The question here is which share of Ga replaced by Al brings the volume per atom of Ga4In2As3P3 (Cm) to 22.556 Å³ within 0.007 Å³. It is answered with PET-OMAD-S+D3(BJ) calculations in UPET 0.3.1. The choice is limited to 0, 12.5, 62.5, 75 and 100 %, because runs were possible only at these settings.

At 75 %, the first calculation gives 22.511 Å³. Because the value is too low and one run gives no direction, a second calculation is done at 12.5 %. The result is 22.430 Å³.

The direction was wrong. A run on the other side, at 100 %, gives 22.553 Å³. The difference from the target is within the tolerance, and the search was complete after three runs.